# Screening crystals of space group Cmc2_1 for a target volume per atom

Calculations with PBEsol in VASP, one candidate at a time, are used to find which of 16 crystals of space group Cmc2_1 has a volume per atom of 32.6 Å³, allowing 1.0 Å³. The following table gives the known mean atomic mass for every candidate.

```
candidate  mean atomic mass (u)
Zr3N2O3                    43.7
TiTaO4                     48.8
B3P2N                      18.1
Al2InAs3                   65.6
Zn3Te2S                    80.6
GeSn3C2                    75.5
In3Sb2As                  110.5
Mg3Ti2O7                   23.4
Ga3SbN2                    59.8
Ba2PbAs2                  126.3
Ba2PbBi2                  180.0
Mg3Sn2O7                   35.2
Al2BN3                     17.8
Ba2PbP2                   108.8
Ba2PbSb2                  145.1
B3AsP2                     28.2
```

For crystals of space group Cmc2_1, previous calculations show that those with a higher mean atomic mass usually also have a larger volume per atom, and the search makes use of this trend.

1. The first candidate is Mg3Sn2O7, and its volume per atom comes out at 11.1 Å³.
2. That is too low, so the next candidate should have a higher mean atomic mass: Ba2PbAs2, with 126.3 u. It gives 33.3 Å³.

That falls inside the tolerance, so this is the crystal the search set out to find.